Among 15 crystals that contain tin, a crystal with a maximum zone-centre phonon frequency without LO shift of 208 cm⁻¹ within 30 cm⁻¹ is sought. The maximum zone-centre phonon frequency without LO shift is obtained for one candidate after another from PET-OMAD-S calculations in UPET. For each candidate, the mean nearest-neighbour distance is already known from previous calculations and is listed below.

| candidate | mean nearest-neighbour distance (Å) |
|---|---|
| Si5GeSn2 (Pmm2) | 2.42 |
| CdSnPb3S5 (I4mm) | 2.73 |
| Sn3Pb3Te5S (Pmmm) | 3.10 |
| Na2Mg5Sn3 (I4/mmm) | 2.98 |
| Sn2Se3S (Fmm2) | 2.56 |
| Zr2Al3Sn3 (P-4m2) | 2.94 |
| CdSn2Se2S (P3m1) | 2.85 |
| Zr3Sn3N8 (P-6) | 2.04 |
| LiMgSn (half-Heusler) | 2.76 |
| Zn4SnTe4Se (R3m) | 2.69 |
| Cu2GeSnP4 (I-4) | 2.29 |
| Sn3Sb2Te6 (C2/m) | 3.04 |
| SiGe2SnN4 (I-4) | 1.93 |
| SiSn6C5 (Cm) | 2.00 |
| Ge5SnN8 (Pm) | 1.85 |

Within crystals that contain tin, earlier results show a lower maximum zone-centre phonon frequency without LO shift for most of those with a larger mean nearest-neighbour distance. This serves as a guide in choosing among the candidates. The first candidate is SiGe2SnN4, whose maximum zone-centre phonon frequency without LO shift comes out as 765 cm⁻¹. Since the result exceeds the target, the next candidate should have a larger mean nearest-neighbour distance. This is Si5GeSn2 (2.42 Å), which gives 462 cm⁻¹. From a straight line through the previous two results, the target should lie at a mean nearest-neighbour distance of about 2.83 Å. The nearest remaining crystal, CdSn2Se2S at 2.85 Å, gives 197 cm⁻¹. This is the crystal in question, and no further candidates are examined.